**Finding the biaxial strain in the (001) plane that gives CaLi2GeO4 (I-42m) the wanted density**

Here we search for the biaxial strain in the (001) plane that gives CaLi2GeO4 (I-42m) a density of 3.65 g/cm³, within 0.01 g/cm³. Each run is a calculation with PBEsol+D3 in GPAW. Only the settings 0, +1.5, +3 and +4.5 % can be used for the runs, so we have to pick from this list.

For a start, we try 0 %, which gives 3.69 g/cm³. Our result is too high, so we need to move the setting. We know that stretching a crystal usually lowers its density. That points us to +1.5 %, which gives 3.65 g/cm³. We have hit the target of 3.65 g/cm³ closely enough, so no more runs are needed. In total the search took two runs.